For GaP (zinc blende), we search for the thickness of a film with (110) faces at which the ionisation energy equals 5.702 eV within 0.010 eV. All runs use rSCAN in GPAW. All structures were relaxed with PBEsol before these calculations. Only 3.9, 7.7, 11.6 and 15.4 Å are available as settings for the runs.

The first run, at 15.4 Å, gives 5.642 eV. The run at the extreme setting returns a value below the target. This leaves settings on one side only, and the next candidate there is 11.6 Å. It yields 5.656 eV. We continue in the same direction to 7.7 Å and get 5.701 eV. That is close enough to the target 5.702 eV, and the search ends. It takes three runs in total.